Which of 11 crystals of space group R-3m has an elastic constant C33 of 277.8 GPa, within 10.0 GPa? The elastic constant C33 is calculated for one candidate at a time, with PBEsol in VASP.

We start from known values of the volume per atom. Earlier calculations give them for all candidates, as listed below.

```
candidate  volume per atom (Å³)
Pb2HN                      16.8
Ta2Al3Pt                   15.3
Ba2PCl                     33.9
Ge2SeS                     20.2
ScAgO2                     13.6
Na7AgO4                    20.2
K4HgP2                     34.9
AgBiTe2                    28.1
CoPdO2                     10.1
Zn3CdO4                    10.5
NiO                         8.7
```

We choose candidates using a trend in earlier results for crystals of space group R-3m. In these, the elastic constant C33 is mostly lower when the volume per atom is larger.

The first candidate is K4HgP2. Its elastic constant C33 comes out at 44.4 GPa.

This is too low, so the next candidate has a smaller volume per atom: Ge2SeS, with 20.2 Å³. It gives 113.2 GPa.

The value falls short of the target. Zn3CdO4, whose volume per atom is smaller at 10.5 Å³, is calculated next. It gives 278.3 GPa.

Zn3CdO4 gives 278.3 GPa and meets the target. The search took three runs.